To find a bulk modulus of 166 GPa, within 7 GPa, among 13 crystals of space group Pm-3m, I ran PBEsol calculations in CP2K for one candidate after another. The volume per atom of each candidate is known from earlier calculations and is listed below.

| candidate | volume per atom (Å³) |
|---|---|
| Pb4Se3S | 29.041 |
| LuB6 | 9.591 |
| Ca3ZnO | 22.103 |
| Sr3GaO | 26.740 |
| Ba3InO | 33.123 |
| Sr3ZnO | 27.268 |
| Bi | 34.780 |
| Sr3PCl3 | 30.484 |
| Ca3GaO | 21.686 |
| K4I3Cl | 41.112 |
| K4ICl3 | 34.773 |
| ZnNi3C | 10.394 |
| LaRh3B | 15.345 |

Earlier results for crystals of space group Pm-3m show that those with a larger volume per atom mostly have a lower bulk modulus, and this is used to guide the choice of candidates. The calculation for Sr3GaO, the first candidate, gives 41 GPa. That is too low, so the next candidate should have a smaller volume per atom: ZnNi3C, at 10.394 Å³. It gave 219 GPa. Draw a straight line through the last two points. It reaches the target at a volume per atom of roughly 15.261 Å³. LaRh3B, at 15.345 Å³, is the closest match left. It gives 181 GPa. Since the result is above the target, I chose a crystal with a larger volume per atom, namely Ca3GaO (21.686 Å³), which gave 53 GPa. I have to report that the search did not turn up the crystal. From the data collected so far, and following the selection rule, its volume per atom ought to lie between 15.345 Å³ and 21.686 Å³. No candidate that has not yet been tried sits in that window. For reference, the closest result was 181 GPa for LaRh3B.